Which of 13 crystals of space group P3m1 has a Young's modulus of 115.4 GPa, within 10.0 GPa? We calculated the Young's modulus for one candidate at a time with PET-MAD-S 1.6 in UPET. For each candidate, the mean nearest-neighbour distance from earlier calculations is as follows:

| candidate | mean nearest-neighbour distance (Å) |
|---|---|
| CuAgAuSn | 2.7397 |
| MgSiN2 | 1.7790 |
| CuAuSnSb | 2.6957 |
| AlGa5As2N4 | 2.0157 |
| ZrMoCS | 2.3201 |
| Cd3Hg3Te4Se2 | 2.7654 |
| HfWC | 2.1848 |
| Si6GePb | 2.4043 |
| Ta2NbSiC4 | 2.0052 |
| MgCu5Se3S3 | 2.2836 |
| LuMgCuAs2 | 2.5803 |
| Hf3Mo3C2N4 | 2.2223 |
| Mg4TeSeS2 | 2.5124 |

For crystals of space group P3m1, earlier results show that a larger mean nearest-neighbour distance mostly goes with a lower Young's modulus. The choice of candidate follows this.

The first candidate is CuAuSnSb, with a Young's modulus of 77.9 GPa. That is too low, so next is a crystal with a smaller mean nearest-neighbour distance: LuMgCuAs2, at 2.5803 Å. It gives 109.2 GPa. That identifies the crystal sought, and no further candidates are needed.